We have 12 sheets that contain sulfur and want one whose electron affinity is 4.57 eV, give or take 0.06 eV. We calculate the electron affinity for one candidate after another with r2SCAN+rVV10 in VASP 6.6.1. We don't relax the structures in these runs. That step uses r2SCAN+D3(BJ), a different method, and happens first.

From earlier calculations we already have the band gap of each candidate, and we put them in a table.

| candidate | form | band gap (eV) |
|---|---|---|
| ZrHfS4 | 2 layers | 1.482 |
| ZrHf2TiS8 | 2 layers | 0.921 |
| PtSn2S6 | 2 layers | 1.705 |
| Cu2WS4 | 2 layers | 1.731 |
| Bi2S3 | 2 layers | 1.101 |
| GaS | 3 layers | 2.284 |
| MoS2 | single layer | 1.781 |
| WSeS | single layer | 1.826 |
| Hf2Sn2Se5S3 | single layer | 1.208 |
| Nb2SeS3Br4 | 2 layers | 1.534 |
| ZrHfSe3S | single layer | 0.863 |
| Bi2S2O | 2 layers | 0.889 |

We lean on a trend from earlier results. In sheets that contain sulfur, the ones with a larger band gap mostly show a smaller electron affinity, and that tells us where to look. Our first calculation, for Cu2WS4, gives an electron affinity of 4.16 eV. That is too low, so we pick a crystal with a smaller band gap: ZrHfS4, at 1.482 eV, which gives 5.26 eV. Fitting a straight line to the last two results, we land at a band gap of roughly 1.638 eV. Among those left, PtSn2S6 is closest with 1.705 eV, and it gives 4.91 eV. The target is 4.57 eV, and the results plus the guiding rule place the wanted band gap somewhere between 1.705 eV and 1.731 eV. When we check the candidates we have not run yet, none of them has a band gap in that band. The search therefore ends here, with PtSn2S6 closest at 4.91 eV.